The biaxial strain in the (110) plane at which the band gap of Sr2SnO4 (I4/mmm) reaches 2.493 eV within 0.020 eV is sought. It is determined by PBEsol calculations with SIESTA 5.4.2. Relaxation of the crystal structures had been carried out with r2SCAN in advance. Results can be obtained at -1.6, -0.8, 0, +0.8 and +1.6 % and at no intermediate or additional settings.

A first run is made at 0 %, giving 2.640 eV.

Too high. A second run at -0.8 % is needed to establish the direction and gives 2.716 eV.

Linear estimation from the last two runs gives about +1.55 %. The run is made at +1.6 %, the closest available, with the result 2.461 eV.

The target lies between the results at 0 % and +1.6 %, so +0.8 % is tried next. It gives 2.552 eV.

The target of 2.493 eV is bracketed by the adjacent settings +0.8 % and +1.6 %, neither of which is close enough. The best available result is therefore 2.461 eV, from +1.6 %. A straight line between the two results reaches 2.493 eV at approximately +1.32 %.